At which strain along [001] under uniaxial stress does the mean nearest-neighbour distance of GaAlAs2 (P-4m2) reach 2.452 Å, within 0.001 Å? Calculations with r2SCAN in VASP 6.6.1 answer this. Only the settings -0.8, 0, +0.8 and +1.6 % are available for runs.

The search begins at 0 %, with a result of 2.455 Å. The value so far is too high. It is known that stretching a crystal usually moves its atoms apart. The next run therefore used −0.8 % and gave 2.452 Å. This is close enough to the target of 2.452 Å. The search stops here.